# Search of films with (001) faces that contain platinum for a crystal of given density of states near the Fermi level

Which of 11 films with (001) faces that contain platinum has a density of states near the Fermi level of 2.0 states/eV per atom, within 0.1 states/eV per atom? I calculate the density of states near the Fermi level one candidate at a time with PBE in Quantum ESPRESSO. Earlier calculations supply the following mean nearest-neighbour distances for the candidates.

| candidate | crystal structure | film | mean nearest-neighbour distance (Å) |
|---|---|---|---|
| Cu2Pt(001) | – | 11 Å, Pt at the surface | 2.5727 |
| SrPtSi(001) | P2_13 | 13.1 Å | 2.6012 |
| V3Ni2Pt4(001) | – | 13 Å, Ni at the surface | 2.6106 |
| Ti2PtRu2Si(001) | – | 7 Å, Pt at the surface | 2.4688 |
| NiCu3Pt(001) | – | 13 Å, Pt at the surface | 2.5090 |
| PtSb2(001) | Pa-3 | 9.8 Å | 2.6515 |
| Pt(001) | fcc | 13.9 Å | 2.7832 |
| PtRh2(001) | – | 12 Å, Pt at the surface | 2.6947 |
| Pd2Pt(001) | I4/mmm | 5.9 Å | 2.7706 |
| Al2CuAgPt(001) | – | 9 Å, Pt at the surface | 2.5071 |
| PtIrSi2(001) | P2_1/m | 18.3 Å | 2.4126 |

Within films with (001) faces that contain platinum, earlier results link a larger mean nearest-neighbour distance to a higher density of states near the Fermi level in most cases. I let this steer the search.

1. The first candidate is NiCu3Pt(001), and its density of states near the Fermi level comes out as 0.9 states/eV per atom.
2. Too low. I pick PtSb2(001), with a larger mean nearest-neighbour distance of 2.6515 Å, and get 0.4 states/eV per atom.
3. The run for PtSb2(001) goes against the tendency. Other factors besides the mean nearest-neighbour distance matter. Since the value falls short, I move to a larger mean nearest-neighbour distance and choose Pt(001) (2.7832 Å). The result is 2.0 states/eV per atom.

This is the crystal I was looking for, so the search ends here.